### Finding the biaxial strain in the (001) plane that gives FeNi (P4/mmm) the wanted density

To find the biaxial strain in the (001) plane that brings the density of FeNi (P4/mmm) to 9.259 g/cm³, within a tolerance of 0.006 g/cm³, a sequence of EAM calculations was run with LAMMPS. Only the settings -1, 0, +1 and +2 % are accessible to the calculations, which restricts the comparison to these points.

At +1 %, the initial calculation yields 9.178 g/cm³. The result so far was too low, and since stretching a crystal usually lowers its density, the next run used -1 %, which gave 9.263 g/cm³. This lies within the tolerance, and the search ended there. Interpolated between the runs, the setting for a value of precisely 9.259 g/cm³ is about -0.91 %.